This section determines the pressure that brings the minimum optical phonon frequency of AlF3 (R-3c) to 171.79 cm⁻¹, to within 4.00 cm⁻¹, using PET-MAD-S 1.6+D3(BJ) as implemented in UPET. Calculations are available only at the settings 0, 2.5, 5 and 10 GPa.

Starting at 10 GPa, the calculation produces 223.12 cm⁻¹. First run: extreme setting, value too high. Only the settings on one side remain, so 2.5 GPa comes next. Result: 171.84 cm⁻¹. The result falls within the tolerance, which ends the search after two runs.